The question is which pressure brings the density of NaLaHf2O6 (P4/mmm) to 7.52 g/cm³, within 0.02 g/cm³. Calculations with PBE in VASP answer it. The available settings are 0, 3, 6 and 9 GPa. No others can be run.

The first run, at 6 GPa, gives 7.64 g/cm³. So far the result is too high. Since pressure raises the density, the next setting is 0 GPa. It gave 7.39 g/cm³. The linear estimate from the last two runs is about 3.1 GPa. The closest setting on offer is 3 GPa. The result is 7.52 g/cm³. This is close enough to 7.52 g/cm³. The search is complete.